The task is to find, among 9 crystals with the zinc-blende structure, one with a band gap of 3.60 eV within 0.09 eV. The band gap is calculated with LDA in FLEUR MaX-R8.1, candidate by candidate. The structures used here had been relaxed with r2SCAN. The mean atomic mass is available for all candidates:

```
candidate  mean atomic mass (u)
CdS                        72.2
CdTe                      120.0
MgO                        20.2
CuS                        47.8
CdSe                       95.7
HgTe                      164.1
AlAs                       51.0
ScN                        29.5
ZnSe                       72.2
```

In earlier results for crystals with the zinc-blende structure, the band gap is mostly smaller where the mean atomic mass is higher. This is used to pick candidates. Starting with AlAs, we obtain a band gap of 1.36 eV. Too low. We move to a lower mean atomic mass and take MgO (20.2 u), which gives 3.54 eV. That matches the target of 3.60 eV, so this crystal is the one sought. The search ends after two runs.